The biaxial strain in the (001) plane at which GaSb (zinc blende) attains a chosen volume per atom

For GaSb (zinc blende), we searched for the biaxial strain in the (001) plane that brings the volume per atom to 28.5 Å³, allowing a deviation of 0.1 Å³, using mBEEF as implemented in VASP 6.6.1. Runs are available at -2, -1, 0, +1 and +2 % and at no other settings.

Our first calculation was done at 0 %. It yields 29.2 Å³. The value so far is too high. Since stretching a crystal usually gives it more volume, the next run moved to −2 %, which gave 28.5 Å³. At −2 % we obtain 28.5 Å³, close enough to 28.5 Å³, and the search ends after two runs.